Screening crystals of space group Pmn2_1 that contain carbon for a wanted density

Using the unnamed code with r2SCAN, candidates among 8 crystals of space group Pmn2_1 that contain carbon are calculated one by one until one has a density of 5.483 g/cm³, within 0.300 g/cm³. Listed below is the mean atomic mass of every candidate, known in advance.

```
candidate  mean atomic mass (u)
Ge7C                         65
NbWC                         96
Si2SnC                       47
GePb2C                      125
VWC                          82
WMoC                         97
GeSn2C                       81
SiCN2                        17
```

For crystals of space group Pmn2_1 that contain carbon, earlier results link a higher mean atomic mass with a higher density in most cases. Candidates are picked with this in mind.

The first calculation, for SiCN2, gives 3.165 g/cm³. The result is below target. Next comes Ge7C, whose mean atomic mass is higher at 65 u, and it gives 5.439 g/cm³. Done after two runs. Ge7C gives 5.439 g/cm³, close enough to 5.483 g/cm³.